At which biaxial strain in the (001) plane does ScAlGaN3 (I4mm) have a density of 5.04 g/cm³, within 0.01 g/cm³? This is determined with revPBE calculations in GPAW. Runs are possible only at -3, -2, -1 and 0 %.

The first run, at 0 %, gives 4.99 g/cm³. Stretching a crystal usually lowers its density. As the value is too low, -1 % is the next setting to try. It gives 5.04 g/cm³. This is close enough to 5.04 g/cm³. The search is complete.